For MgCdSe2 (P3m1), the band gap depends on thickness of a film with (11-20) faces. The aim is a value of 2.03 eV, within 0.03 eV. The calculations are done with PBEsol in GPAW. The settings at which a calculation may be performed are restricted to 4.3, 6.4, 8.5 and 10.7 Å.

A first calculation at 4.3 Å gives 2.53 eV. An end setting was tried first, and the value was too high. The remaining settings all lie on one side of it. Next comes 8.5 Å, which gives 2.02 eV. This is within the tolerance. The search ends here.